**Which biaxial strain in the (110) plane gives BaMoO3 (cubic perovskite) the volume per atom we want?**

For BaMoO3 (cubic perovskite), which biaxial strain in the (110) plane gives a volume per atom of 13.374 Å³, within 0.030 Å³? I find out by running vdW-DF-C09 calculations in SIESTA. Keep in mind that the calculations cover just -2, -1, 0, +1 and +2 %. Values in between were not computed.

My first run, at 0 %, gives 13.063 Å³.

With the value too low, I look at what we know: stretching a crystal usually gives it more volume. This points me to +2 %, and that run gives 13.380 Å³.

That is within the tolerance, which ends the search.